Which of 12 crystals of space group P-1 has a band gap of 3.2 eV, within 0.1 eV? We calculate the band gap one candidate at a time with PBEsol in VASP 6.6.1. Below is the volume per atom of each candidate, as found in earlier calculations.

| candidate | volume per atom (Å³) |
|---|---|
| Hf4ZnAl2Ga4Ag | 16.523 |
| K4TeO5 | 16.681 |
| YNbO4 | 12.177 |
| Zn2AsO5 | 12.396 |
| Li4TeO5 | 9.159 |
| AlAgPt2F12 | 13.269 |
| CaZrC4 | 12.695 |
| Na4TeO5 | 12.349 |
| Zn2Al3 | 15.560 |
| Tl2SnSe3 | 29.372 |
| NaMn3CrO8 | 12.217 |
| LiHC2O2 | 9.697 |

Among crystals of space group P-1, a larger volume per atom has mostly gone with a smaller band gap in earlier results. We use that to guide the choice.

The search begins with Tl2SnSe3. Its band gap is 0.6 eV. Below the target. K4TeO5 has a smaller volume per atom, 16.681 Å³, and gives 1.9 eV. That is too low, so a crystal with a smaller volume per atom is next: YNbO4, whose volume per atom is 12.177 Å³. It gives 3.2 eV. This is the crystal we were looking for, so the search stops here.